The task is to find the biaxial strain in the (0001) plane at which YSc (WC type) has a density of 4.01 g/cm³, within 0.01 g/cm³. Calculations with PBE, run in CP2K 2026.2, provide the answer. The available runs cover -2.4, -1.2, 0, +1.2 and +2.4 % and nothing in between.

We start at 0 % and obtain 3.87 g/cm³. The value so far is too low. Since stretching a crystal usually lowers its density, the next setting to try is -1.2 %, which gives 3.93 g/cm³. Treating the change between the last two runs as linear, we expect the target near -2.8 %. The run at -2.4 %, the nearest available, gives 4.00 g/cm³. The value meets the target of 4.01 g/cm³ within the tolerance. The search is complete after three runs.

For reference, the runs appear below in the sequence in which they were made.

\begin{tabular}{lr}
\hline
strain (\%) & density (g/cm³) \\
\hline
0 & 3.87 \\
-1.2 & 3.93 \\
-2.4 & 4.00 \\
\hline
\end{tabular}